We look for the share of Sn replaced by Si that brings the lattice parameter a of MgSnN2 (R3m) to 3.1533 Å, with a tolerance of 0.0200 Å. The calculations use PET-OMAD-S as implemented in UPET. The choice is restricted to the settings 0, 25, 50, 75 and 100 %, since runs are possible at these values only.

A first calculation at 25 % yields 3.3251 Å. The result lies above the target. To learn which way to go, we add a run at 75 %, which gives 3.1563 Å. The result falls within the tolerance, which completes the search in two runs.